The task: among 15 nitrogen interstitials, find a crystal with a defect formation energy of -1.066 eV, within 0.200 eV. VASP 6.6.1 with LDA calculates one candidate after another.

Earlier calculations provide the following values of the maximum shift of a host atom for the candidates.

| candidate | crystal structure | defect | max. shift of a host atom (Å) |
|---|---|---|---|
| Al | fcc | N interstitial, cell of 28 atoms | 0.122 |
| Mo3Si | Pm-3n | N interstitial, cell of 33 atoms | 0.399 |
| ScBe5 | P6/mmm | N interstitial, cell of 37 atoms | 0.189 |
| LaSe | rock salt | N interstitial, cell of 33 atoms | 0.338 |
| ScN | rock salt | N interstitial, cell of 33 atoms | 0.593 |
| TaNb3N4 | Pmm2 | N interstitial, cell of 33 atoms | 0.676 |
| Ta2NbAl9 | C2/m | N interstitial, cell of 37 atoms | 0.131 |
| YPt2 | cubic Laves | N interstitial, cell of 25 atoms | 0.421 |
| Si3Ge3N8 | P-6 | N interstitial, cell of 29 atoms | 0.458 |
| TaNbC2 | P4/mmm | N interstitial, cell of 33 atoms | 0.217 |
| TiTaAl6 | Cmmm | N interstitial, cell of 33 atoms | 0.103 |
| HfN | rock salt | N interstitial, cell of 33 atoms | 0.302 |
| Zr2Zn | I4/mmm | N interstitial, cell of 28 atoms | 0.113 |
| Ta6CN2 | P312 | N interstitial, cell of 28 atoms | 0.091 |
| SiGeN2O | Cc | N interstitial, cell of 31 atoms | 1.454 |

To choose among the candidates, the search uses what earlier results show for nitrogen interstitials, namely that a larger maximum shift of a host atom mostly comes with a higher defect formation energy.

1. We begin with the N interstitial in Mo3Si and obtain 1.707 eV.
2. Since the value is too high, we choose the N interstitial in Ta6CN2, with a smaller maximum shift of a host atom of 0.091 Å. The calculation gives -1.078 eV.

That matches the target of -1.066 eV, and the search stops after two runs.